## Screening of sheets that contain selenium for a target minimum direct gap

To identify which of 9 sheets that contain selenium reaches a minimum direct gap of 1.354 eV within 0.030 eV, the minimum direct gap is calculated candidate by candidate with rVV10 as implemented in VASP. For each candidate, the mean nearest-neighbour distance obtained in earlier calculations is given in the table below.

| candidate | form | mean nearest-neighbour distance (Å) |
|---|---|---|
| WTeSe | single layer | 2.6506 |
| ScSbSe3 | single layer | 2.7639 |
| InSbSe3 | 2 layers | 2.8251 |
| Hf2SeS3 | single layer | 2.5859 |
| GeBi2Te2Se2 | single layer | 2.9303 |
| Zr2SeS3 | single layer | 2.6050 |
| GaInSe2 | 2 layers | 2.5712 |
| HfSe2 | 2 layers | 2.7074 |
| SnBiSbSe4 | 2 layers | 2.9473 |

Among sheets that contain selenium, a larger mean nearest-neighbour distance has been found in earlier results to go mostly with a smaller minimum direct gap, and the selection was guided accordingly. A value of 0.889 eV is found for the first candidate, Zr2SeS3. To raise the result, a crystal with a smaller mean nearest-neighbour distance is selected: GaInSe2 (2.5712 Å). Its calculation yields 1.335 eV. This crystal meets the target within the tolerance and is thus the one being looked for.